### Searching crystals of space group I-4m2 for a target elastic constant C13

Among 10 crystals of space group I-4m2, we look for an elastic constant C13 of 50 GPa, within 4 GPa. One candidate at a time, PBEsol calculations in SIESTA give the elastic constant C13. Earlier calculations give the mean nearest-neighbour distance for every candidate, as the following table shows.

```
candidate  mean nearest-neighbour distance (Å)
Sn4Pb                                     2.87
AlGa2Sb3                                  2.67
HfNbO4                                    2.04
NbAlO4                                    1.93
Mg3Hg2Se5                                 2.62
AlIn2Sb3                                  2.76
Al2GaSb3                                  2.67
AlGa2As3                                  2.47
SrZnAu5                                   2.79
In5As2N3                                  2.31
```

For crystals of space group I-4m2, earlier results link a larger mean nearest-neighbour distance to a lower elastic constant C13 in most cases, and we pick candidates accordingly.

We start with AlGa2Sb3, which gives 38 GPa. We need a higher result, so we take Mg3Hg2Se5, with a smaller mean nearest-neighbour distance of 2.62 Å. The calculation gives 43 GPa. Too low, so we pick AlGa2As3, with a smaller mean nearest-neighbour distance of 2.47 Å, and get 52 GPa. That makes this crystal the one we want, and we stop here.